Screening crystals of three elements by density

The goal here is to find, among 11 crystals of three elements, one with a density of 5.7 g/cm³, within 0.2 g/cm³. Candidates were calculated one after another with SevenNet-l3i5 in SevenNet. Below are the candidates with their mean atomic mass, a property known in advance.

| candidate | structure | mean atomic mass (u) |
|---|---|---|
| B2AsN | R3m | 27.6 |
| ZnAlAu | half-Heusler | 96.4 |
| ReMoO6 | P4mm | 47.3 |
| Al2GaAs3 | I-4m2 | 58.1 |
| Ga2In3As5 | Imm2 | 85.9 |
| Si3GeO8 | P312 | 23.7 |
| W3MoO12 | P4 | 52.5 |
| ZrVB2 | P4/mmm | 40.9 |
| Co2PtSi6 | Immm | 53.5 |
| Fe3Co2Pt | Cmmm | 80.1 |
| MgSiN2 | R-3m | 20.1 |

Earlier data on crystals of three elements point the way here. Those with a higher mean atomic mass mostly show a higher density.

The first candidate is MgSiN2, whose density comes out at 3.9 g/cm³.

Too low, so we looked for a higher mean atomic mass. The choice is ZrVB2, whose mean atomic mass is 40.9 u, and the result is 5.4 g/cm³.

A straight-line estimate through the last two results lands at a mean atomic mass of about 45.1 u. Since ReMoO6, at 47.3 u, is closest among the rest, it was run next and gave 5.6 g/cm³.

This crystal is the one we were looking for, so the search stops here.